We want the mean nearest-neighbour distance of WTe2 (single layer) to be 2.7007 Å, give or take 0.0010 Å. The setting we change is the strain along the line at right angles to a shortest lattice vector under uniaxial stress. Each run is a PBEsol calculation in GPAW 26.7.0. Keep the available settings in mind. They are -1.6, -0.8, 0, +0.8 and +1.6 %, and nothing in between.

The first run, at 0 %, gives 2.7082 Å.

The last value was too high. Since stretching a crystal usually moves its atoms apart, the right move is toward -1.6 %. The result there is 2.6978 Å.

A straight line through the last two points meets the target at roughly -1.15 %. So we try -0.8 % next. The result is 2.7029 Å.

The settings -1.6 % and -0.8 % are neighbours, and the target of 2.7007 Å lies between their results. Neither result is within the tolerance, though. The closest is -0.8 %, with 2.7029 Å. A straight line between the two results reaches the target at about -1.15 %.